Sought is a crystal among 10 crystals that contain calcium whose longitudinal speed of sound is 3.8 km/s (within 0.1 km/s). Candidates are calculated one after the other with PET-OMAD-S, using UPET.

The candidates are listed with their known mean atomic mass.

| candidate | mean atomic mass (u) |
|---|---|
| CaAgTeF (P4/nmm) | 73.64 |
| CaZnGaPt (R3m) | 92.57 |
| CaGeBH (P3m1) | 31.13 |
| CaMg2Bi2 (P-3m1) | 101.33 |
| Ca4Sb2O (I4/mmm) | 59.98 |
| CaSnO3 (cubic perovskite) | 41.36 |
| CaPt5 (P6/mmm) | 169.25 |
| CaSi2 (P4_132) | 32.08 |
| CsCaH3 (cubic perovskite) | 35.20 |
| Ca2NCl (R-3m) | 32.40 |

Among crystals that contain calcium, a higher mean atomic mass has mostly been found together with a lower longitudinal speed of sound in earlier results. The choice of the next candidate was guided by this.

A first calculation for CaGeBH yields 6.8 km/s.

With the result above the target, CaMg2Bi2 is calculated next, as its mean atomic mass of 101.33 u is higher. This yields 3.4 km/s.

The linear estimate from the last two results is a mean atomic mass of about 93.07 u. The remaining candidate nearest to that is CaZnGaPt, at 92.57 u, and it gave 3.6 km/s.

Following a straight line through the last two results, a mean atomic mass of about 83.81 u should fit. CaAgTeF, with 73.64 u, is the nearest remaining and gives 3.8 km/s.

With this, the sought crystal is found, and no further candidates were calculated.